**Target formation energy in crystals of space group P2_1/m: a candidate search**

The question is which of 14 crystals of space group P2_1/m has a formation energy of -1.8342 eV/atom, within 0.0600 eV/atom. The formation energy is calculated for one candidate at a time with PET-OMAD-S in UPET.

Values of volume per atom known from earlier calculations are listed below for each candidate:

| candidate | volume per atom (Å³) |
|---|---|
| YInN2 | 13.481 |
| TaNb | 17.618 |
| Ti2SiC | 12.611 |
| Ge2SnN4 | 13.736 |
| GeSn2As4 | 29.061 |
| GeSn2P4 | 26.314 |
| ZrHfIn2 | 22.095 |
| GeSn2N4 | 15.159 |
| SiGe3 | 21.974 |
| HfSi2N4 | 12.246 |
| Ta2Se3 | 19.382 |
| Zr2SiGe | 17.795 |
| TaNbSe3 | 19.561 |
| Sc3AlN4 | 10.449 |

The choice was guided by a trend seen in earlier results for crystals of space group P2_1/m: a larger volume per atom mostly comes with a higher formation energy.

For Ge2SnN4, taken as the first candidate, -0.0331 eV/atom is obtained. Too high a value is obtained, so the search moves to a smaller volume per atom. HfSi2N4, at 12.246 Å³, gives -1.2800 eV/atom. As the result is above the target, Sc3AlN4 was chosen next for its smaller volume per atom (10.449 Å³). This gives -1.8606 eV/atom. The search therefore stops here, since this is the crystal that was sought.